This section searches for the biaxial strain in the (001) plane that brings the in-plane stress of Ba2IrO4 (I4/mmm) to 2.63 GPa, within 0.60 GPa. All runs use r2SCAN in VASP 6.6.1. We can only run the calculations at -2, -1, +1 and +2 %.

The search starts at +2 %, where the result is 5.41 GPa. The current value is too high, and more stretching needs more tensile stress. The next setting is therefore +1 %. It returns 2.91 GPa. The search stops here, with two runs in total, because this value matches 2.63 GPa closely enough.